## Transverse strain of Ta2O5 (C2/m) as a function of strain along [010] under uniaxial stress

We look for the strain along [010] under uniaxial stress at which Ta2O5 (C2/m) has a transverse strain of 0.9 %. A deviation of up to 0.2 % is accepted. Each run is a PBEsol calculation with VASP. Runs can be done at -1.6, -0.8, +0.8 and +1.6 % and nowhere else. Any answer has to come from one of these settings.

The search begins at +1.6 %, with a result of -1.7 %. The search stands at a value that is too low. It is known that a crystal that is stretched in one direction usually shrinks across it. Following that, the next setting is +0.8 %. It gives -0.8 %. A linear estimate from the last two points puts the target near -0.71 %. We run -0.8 %, the closest setting. It gives 0.8 %. That is close enough to 0.9 %. We stop after three runs.